This search looks among 15 crystals that contain mercury for one whose Fermi velocity equals 11.7 ×10⁵ m/s, within 0.3 ×10⁵ m/s. Candidates are calculated one after the other with PBE in GPAW. The crystal structures used here were relaxed beforehand with PBEsol. Each candidate's mean atomic mass is already known. The table below lists these values.

| candidate | structure | mean atomic mass (u) |
|---|---|---|
| CdHgTeSe | Amm2 | 129.9 |
| Hg2SeS | R-3m | 128.1 |
| ZnHgTeSe | Amm2 | 118.1 |
| CdHg3 | I4/mmm | 178.5 |
| HgTe | I-4m2 | 164.1 |
| HgSnS2 | R-3m | 95.9 |
| MgHgS2 | P4/mmm | 72.3 |
| HgBiS2 | P3m1 | 118.4 |
| HgPbTeSe | P4/mmm | 153.6 |
| ZnHgSe2 | R-3m | 106.0 |
| HgSnS2 | P4/mmm | 95.9 |
| InHg3 | I4/mmm | 179.1 |
| AgHg2N | P4/mmm | 130.8 |
| HgRu2Si | P4/mmm | 107.7 |
| HgPbTeS | P4/mmm | 141.9 |

The choice of candidates is guided by earlier results for crystals that contain mercury: there, a higher mean atomic mass mostly comes with a higher Fermi velocity.

1. The first calculation is for HgPbTeSe. Its Fermi velocity comes out as 6.6 ×10⁵ m/s.
2. To bring the value up, the next candidate should have a higher mean atomic mass. The choice is InHg3, at 179.1 u, which gives 12.4 ×10⁵ m/s.
3. From the last two points, a straight line predicts a mean atomic mass of roughly 176.0 u. The nearest remaining crystal is CdHg3, with 178.5 u. It yields 11.6 ×10⁵ m/s.

The search is complete after three runs, because this crystal matches the target within the tolerance.